Searching among crystals that contain nitrogen for a chosen density

Among 11 crystals that contain nitrogen, I looked for one with a density of 11.835 g/cm³ within 0.300 g/cm³, calculating the density with LDA in VASP for one candidate at a time.

The following table lists the mean atomic mass, already known for every candidate.

| candidate | mean atomic mass (u) |
|---|---|
| WN (P6_3mc) | 98.92 |
| La2TaN3O (Immm) | 73.83 |
| Ru2N (R-3m) | 72.05 |
| Nb3V2CN4 (R-3m) | 44.86 |
| Si2GeN4 (R3m) | 26.40 |
| Ga6SbN5 (Cm) | 50.84 |
| Ta2MoCN2 (Amm2) | 82.98 |
| WMo3N2 (P-4m2) | 83.28 |
| Al2GaSbN2 (P3m1) | 45.58 |
| TiNbCN (I-4m2) | 41.70 |
| Al2Ga3InN6 (Cm) | 38.50 |

Earlier results for crystals that contain nitrogen show that those with a higher mean atomic mass mostly have a higher density. I used this trend to guide the choice of candidates. I started the search with TiNbCN, whose density came out as 6.877 g/cm³. Since the result is below the target, the next candidate was Ru2N, with a higher mean atomic mass of 72.05 u. This gave 11.258 g/cm³. Drawing a straight line through the two most recent points, I expect the target at a mean atomic mass of roughly 76.05 u. I therefore calculated La2TaN3O, whose mean atomic mass of 73.83 u is the closest left, and obtained 8.547 g/cm³. The result for La2TaN3O moved away from the target, contrary to the rule of thumb, so the mean atomic mass is evidently not all that matters. I continued the search nonetheless. With the result too low, I selected WN, which has a higher mean atomic mass of 98.92 u. It yielded 16.634 g/cm³. A linear estimate from the last two results places the target near a mean atomic mass of 84.03 u. The nearest remaining candidate is WMo3N2, with 83.28 u, which gave 11.868 g/cm³. The crystal thus meets the criterion, and the search was complete after five runs.